We want the biaxial strain in the (11-20) plane that brings the band gap of GaN (wurtzite) to 1.525 eV, with a tolerance of 0.020 eV. To find it, we run calculations with PBEsol in CP2K at several settings. Keep in mind that results can be obtained for -1.6, -0.8, 0, +0.8 and +1.6 % only, so those are the settings we can check.

We start at +0.8 %. The result is 1.662 eV.

We are above the target and need a second point to find the direction. At +1.6 %, the result is 1.522 eV.

This meets the target of 1.525 eV within the tolerance, which took two runs in all.

An interpolation between the runs shows that exactly 1.525 eV would come at about +1.583 %.